### Search among crystals of the CdI2 type for a target density

Sought is a crystal among 15 crystals of the CdI2 type whose density is 15.336 g/cm³ (within 0.400 g/cm³). Candidates are calculated one after the other with LDA, using SIESTA 5.4.2.

For each candidate, the mean atomic mass is known beforehand. These values are listed here.

```
candidate	mean atomic mass (u)
MoTe2	117.0
Nb2N	66.6
Ag2Cl	83.7
RuSe2	86.3
ZrS2	51.8
CuPt2	151.2
GeO2	34.9
Ta2Ag	156.6
VTe2	102.0
Al2Cu	39.2
ZrSe2	83.1
ZrTe2	115.5
V2B	37.6
MoSe2	84.6
HfS2	80.9
```

Among crystals of the CdI2 type, a higher mean atomic mass has mostly been found together with a higher density in earlier results. The choice of the next candidate was guided by this. First, HfS2 is tried, giving 6.516 g/cm³. The result is below the target. Ta2Ag, whose mean atomic mass is higher (156.6 u), is calculated next, and 15.263 g/cm³ is obtained. The search is complete at this point. The crystal sought is this one, found after two runs.